This study identifies, by calculation, the strain along [100] under uniaxial stress required for the effective electron mass of Se3Cl2 (P2_1/c) to equal 0.99 mₑ within 0.01 mₑ. All runs use r2SCAN+D3(BJ) as implemented in GPAW. No settings other than -2.4, -1.2, 0, +1.2 and +2.4 % were included in the calculations.

The first calculation, at 0 %, gives 0.95 mₑ.

The value so far is below the target. To establish the direction of change, a second run is made at −1.2 %, returning 0.86 mₑ.

Since the last step led away from the target, the search moves to the other side, at +1.2 %, where the value is 0.97 mₑ.

The last step moved in the right direction but not far enough, so the next run is at +2.4 %, further along. It gives 0.99 mₑ.

As this matches 0.99 mₑ within the tolerance, the procedure is complete after four runs.